# Sc3InN4 (C2/m): setting the density by adjusting the biaxial strain in the (001) plane

The aim was a density of 5.218 g/cm³ for Sc3InN4 (C2/m), within 0.008 g/cm³, by adjusting the biaxial strain in the (001) plane. All runs were PBE calculations in VASP. The calculations can only be run at 0, +0.75, +1.5 and +2.25 %.

A first calculation at 0 % came out at 5.326 g/cm³.

Because stretching a crystal usually lowers its density, a value that is too high tells you which side of the range to search. I therefore went to +0.75 % and got 5.272 g/cm³.

A straight line through the last two runs reaches the target at about +1.50 %. The nearest available setting is +1.5 %, which gave 5.220 g/cm³.

That falls within the tolerance, so no further runs were needed.